The search covers 9 crystals that contain germanium for a volume per atom of 26.3 Å³, within 0.6 Å³. Each candidate is run separately with PBEsol in Quantum ESPRESSO 7.5.

Known mean atomic mass of the candidates:

```
candidate,structure,mean atomic mass (u)
MnGe,P2_13,63.78
Zr3GeO8,P-43m,39.52
Ni3PtSiGe3,Pm,77.14
TaWSi3Ge,Cm,86.95
V2Ge2Te5,P-3m1,98.35
La6ZnGeC2,P4/mmm,99.55
SiGeO4,Pc,27.45
Ni3RuSi3Ge,Pm,54.25
SiGe3Sn2N8,C2/m,42.53
```

Earlier results for crystals that contain germanium show that a higher mean atomic mass mostly goes with a larger volume per atom, which guides the choice.

1. SiGe3Sn2N8 comes first. Its volume per atom is 10.7 Å³.
2. Since the result falls short of the target, the next candidate is chosen with a higher mean atomic mass. This is La6ZnGeC2, with a mean atomic mass of 99.55 u, and its calculation yields 26.4 Å³.

This crystal is the one the search was looking for.